Calculations with LDA in VASP 6.6.1 were used to find at which number of layers the band gap of TiSeS (R3m) came to 0.39 eV, within 0.02 eV. The structures used here had first been relaxed with PBE+D3(BJ). Only 1, 2, 3 and 5 layers were available as settings for the runs.

A first run was made at 5 layers, giving 0.00 eV. Starting from an extreme setting gave a value that was too low. With every remaining setting on one side, 2 layers was tried next, and the result was 0.34 eV. Continuing the same way, the next run was made at 1 layer, giving 0.39 eV. This met the target within the tolerance. In all, three runs were made.